# Target volume per atom of TiO2 (I4_1/amd): scan over pressure

The question was at which pressure the volume per atom of TiO2 (I4_1/amd) would come to 11.207 Å³, with a tolerance of 0.020 Å³. Calculations with Buckingham in LAMMPS were used to answer it. The available settings were 0, 2, 4 and 6 GPa, and no runs were made at other values.

A first run was made at 0 GPa. It gave 11.335 Å³. The next setting followed from physics: pressure lowers the volume per atom. As the value was too high, we ran 2 GPa, which gave 11.202 Å³. This was within the tolerance, and the search ended there.